### Finding the biaxial strain in the (010) plane that gives TiSi (Cmmm) a chosen Fermi velocity

The aim is to find the biaxial strain in the (010) plane at which the Fermi velocity of TiSi (Cmmm) reaches 4.313 ×10⁵ m/s, within 0.020 ×10⁵ m/s. Calculations with PBE in CP2K answer this. The available runs cover the settings -1.6, -0.8, 0, +0.8 and +1.6 %. No other setting can be run.

The first run, at 0 %, gives 4.204 ×10⁵ m/s. Since the value is too low and one run gives no direction, the next run is at -1.6 %. It yields 4.056 ×10⁵ m/s. The search must go the other way. The run at +0.8 % gives 4.303 ×10⁵ m/s. With this result, the target of 4.313 ×10⁵ m/s is met within the tolerance. The search is complete.

For reference, the following table gathers the runs in their original order.

```
strain (%)  mean Fermi velocity (×10⁵ m/s)
0                                    4.204
-1.6                                 4.056
0.8                                  4.303
```